This search looks for the biaxial strain in the (100) plane that gives CoNi3B2 (C2) a volume per atom of 8.725 Å³, within 0.010 Å³. All runs use PBE in VASP. The choice is limited to -3.6, -2.4, -1.2 and 0 %. Runs at other settings are not possible.

The first run is at -2.4 %. It gives 8.535 Å³. The value so far is too low. It is known that stretching a crystal usually gives it more volume. So the next setting is 0 %. It gives 8.731 Å³. The target was 8.725 Å³. This result is within the tolerance. No further runs are needed.